# A search of crystals with the zinc-blende structure for a given lattice parameter a

Problem: find one of 13 crystals with the zinc-blende structure with a lattice parameter a of 6.1088 Å, allowing 0.0600 Å. Calculations use PBE in VASP, one candidate at a time.

Known values of the mean atomic mass for the candidates are as follows.

| candidate | mean atomic mass (u) |
|---|---|
| ScAs | 60 |
| TaC | 96 |
| YN | 51 |
| InAs | 95 |
| CuCl | 49 |
| ScN | 29 |
| BAs | 43 |
| GaN | 42 |
| CdTe | 120 |
| RuGe | 87 |
| NbN | 53 |
| FeGe | 64 |
| CrSb | 87 |

Earlier results for crystals with the zinc-blende structure show that those with a higher mean atomic mass mostly have a larger lattice parameter a. This guides the choice of the next candidate.

Start with YN. The result is 5.2765 Å. The result falls short of the target. We therefore choose CrSb, whose mean atomic mass is higher (87 u), and obtain 6.1293 Å. The search therefore ends with this crystal.